This search looks for the biaxial strain in the (100) plane that brings the density of TiCu (P4/nmm) to 6.629 g/cm³ (tolerance 0.010 g/cm³). Calculations use PET-OMAD-S in UPET 0.3.1. The available settings are limited to -2.4, -1.2, 0, +1.2 and +2.4 %, and the answer must be sought among these.

At 0 % the first run comes out at 6.695 g/cm³. +2.4 % is the next setting to try, since the current value is too high and stretching a crystal usually lowers its density. It comes out at 6.569 g/cm³.

A straight line through the last two runs hits the target at about +1.3 %. The nearest available setting is +1.2 %, which gives 6.631 g/cm³. Close enough to 6.629 g/cm³, so we're done.

All runs so far, in the order we ran them:

```
strain (%)  density (g/cm³)
0                     6.695
2.4                   6.569
1.2                   6.631
```